### Setting the density of AlN (wurtzite) through control of pressure

Calculations with PBE in CP2K 2026.2 serve to establish the pressure at which AlN (wurtzite) attains a density of 3.20 g/cm³, within 0.01 g/cm³. The available runs are restricted to the settings 0, 2.5, 5 and 10 GPa.

Starting at 10 GPa, the calculation returns 3.36 g/cm³.

The last value was too high. Because pressure raises the density, the search continued at 2.5 GPa, where the value is 3.25 g/cm³.

Drawing a straight line through the two most recent results gives about -0.9 GPa for the target. The run at 0 GPa, the nearest available setting, gives 3.20 g/cm³.

The value is within the tolerance of the target, so the search stops here, after three runs in total.